At what strain along [010] under uniaxial stress does the mean nearest-neighbour distance of Si4Ge3C (Amm2) come to 2.1705 Å, within 0.0008 Å? This is settled by calculations with PET-OMat-S in UPET. Calculations are available only at -1.6, -0.8, 0, +0.8 and +1.6 %.

The initial run at +0.8 % yields 2.1799 Å. The value so far is too high. Since stretching a crystal usually moves its atoms apart, the next setting is 0 %, which gives 2.1753 Å. By a linear estimate from the last two runs, the target lies at about -0.83 %. The nearest setting, -0.8 %, yields 2.1708 Å. This falls within the tolerance, which concludes the search.